# Finding a crystal with a target elastic constant C11 among crystals of space group P3m1 that contain selenium

I looked for a crystal among 10 crystals of space group P3m1 that contain selenium whose elastic constant C11 is 94.0 GPa to within 0.6 GPa, computing one at a time with r2SCAN in GPAW 26.7.0. Previous calculations provide the formation energy for each candidate, listed below.

| candidate | formation energy (eV/atom) |
|---|---|
| ZnCdSeS | -0.82 |
| Pb3TeSeS | -0.60 |
| Zn3HgSe4 | -0.68 |
| Sn3TeSeS | -0.35 |
| ZnHgSeS | -0.56 |
| ZnCdHgSe3 | -0.60 |
| HgCdSe2 | -0.51 |
| Zn2CdSe3 | -0.79 |
| ZnCdSe2 | -0.77 |
| ZnHgSe2 | -0.53 |

The choice uses a trend from earlier results for crystals of space group P3m1 that contain selenium: where the formation energy is higher, the elastic constant C11 is mostly lower.

1. First up: HgCdSe2, giving 70.5 GPa.
2. As the value fell short of the target, Zn2CdSe3, whose formation energy is lower at -0.79 eV/atom, was calculated next and gave 94.4 GPa.

It matches 94.0 GPa, which ends the search after two runs.